Finding the right pressure for the mean nearest-neighbour distance of TaCrC2 (P-6m2)

The aim was a mean nearest-neighbour distance of 2.057 Å for TaCrC2 (P-6m2), within 0.003 Å, by adjusting the pressure. All runs were PBE calculations in GPAW. The set-up only allows runs at 0, 5, 10 and 20 GPa, so I can't check any intermediate values.

Starting at 10 GPa, I obtained 2.037 Å. Because pressure usually brings the atoms closer together, a value that is too low tells you which side of the range to search. I therefore went to 5 GPa and got 2.051 Å.

The last step helped but fell short, so the next run went further, to 0 GPa. The result was 2.065 Å. None of the available settings gets within the tolerance. The target of 2.057 Å sits between the results for 0 GPa and 5 GPa, adjacent settings, and the better of them is 5 GPa with 2.051 Å. A linear interpolation suggests the target would be reached at about 2.9 GPa.